The longitudinal speed of sound of 9 crystals of space group Cm that contain tin is calculated one candidate at a time, with GFN1-xTB in tblite, until one reaches 7.318 km/s within 0.100 km/s. Known mean atomic mass of the candidates:

```
candidate  mean atomic mass (u)
Si3GeSn4                     79
Si2Ge2Sn                     64
Si5Ge5Sn2                    62
Si11Sn                       36
Si7Ge4Sn3                    60
Si3Ge2Sn                     58
Si4SnC5                      29
Ge7Sn                        78
Si10GeSn                     39
```

For crystals of space group Cm that contain tin, earlier results link a higher mean atomic mass to a lower longitudinal speed of sound in most cases. The choice follows this rule.

First candidate: Si3GeSn4. Its longitudinal speed of sound comes out as 4.283 km/s. The value lies below the target, so Si10GeSn is chosen for its lower mean atomic mass, 39 u. It yields 6.948 km/s. The last two results, joined by a straight line, suggest a mean atomic mass of about 33 u. The nearest candidate still available is Si11Sn at 36 u. It gives 7.295 km/s. This is within the tolerance, and the search stops at this crystal after three runs.